Crystals that contain copper screened for a target density

Which of 13 crystals that contain copper has a density of 4.497 g/cm³, within 0.200 g/cm³? To answer this, the density is calculated with HSE06 in the unnamed code for one candidate after another.

The following table gives the mean atomic mass of every candidate. These values are known beforehand.

| candidate | structure | mean atomic mass (u) |
|---|---|---|
| In4CuPd | P4/mmm | 104.87 |
| InCu2N | R-3m | 63.98 |
| Nb3Co2Cu | P4/mmm | 76.69 |
| Ti5Cu3 | P4/mmm | 53.75 |
| SrCuGe3 | I4mm | 73.81 |
| CuS | P6_3mc | 47.80 |
| ScCu3 | I4/mmm | 58.90 |
| Cu2SiTe3 | Imm2 | 89.66 |
| ZnCu2SiS4 | Pmn2_1 | 43.60 |
| CuPdO2 | R-3m | 50.49 |
| AlCu5Hg2 | I4/mmm | 93.24 |
| Al2CuAgTe4 | I-42m | 91.97 |
| Sr2NiCuP2 | P-6m2 | 59.90 |

The selection is guided by a trend seen in earlier results for crystals that contain copper: a higher mean atomic mass mostly comes with a higher density.

1. The search begins with AlCu5Hg2. Its density is 10.678 g/cm³.
2. The result is above the target. We therefore move to a crystal with a lower mean atomic mass, namely ZnCu2SiS4 (43.60 u), which gives 3.951 g/cm³.
3. A linear estimate from the last two results places the target near a mean atomic mass of 47.63 u. The closest remaining candidate is CuS (47.80 u), which gives 4.546 g/cm³.

The result lies within the tolerance, which makes this the crystal the search set out to find.